The question is at which biaxial strain in the (001) plane the volume per atom of TiO2 (I4_1/amd) reaches 11.57 Å³, within 0.01 Å³. I answer it with PBEsol calculations in VASP. The protocol allows runs at 0, +1, +2 and +3 % and at no other settings.

I begin with a run at 0 % and obtain 11.35 Å³. The result so far is too low. Since stretching a crystal usually gives it more volume, I move to +1 %, which gives 11.41 Å³. The linear estimate from the last two runs is about +3.7 %. The closest setting is +3 %. It gives 11.57 Å³. The result lies within the tolerance. I end the search after three runs.